## Volume per atom of CoCuAu2 (C2/m) as a function of biaxial strain in the (100) plane

The volume per atom of CoCuAu2 (C2/m) depends on the biaxial strain in the (100) plane. The setting at which it reaches 14.34 Å³, within 0.02 Å³, is located here by calculations with PBEsol in GPAW. Calculations can be performed only at the following settings: -1, 0, +1 and +2 %.

At 0 %, the starting point, the result is 14.51 Å³. At this stage the result is too high. It is known that stretching a crystal usually gives it more volume, and the search therefore moves to -1 %, where the value is 14.35 Å³. This value lies within the tolerance, so no further runs are needed.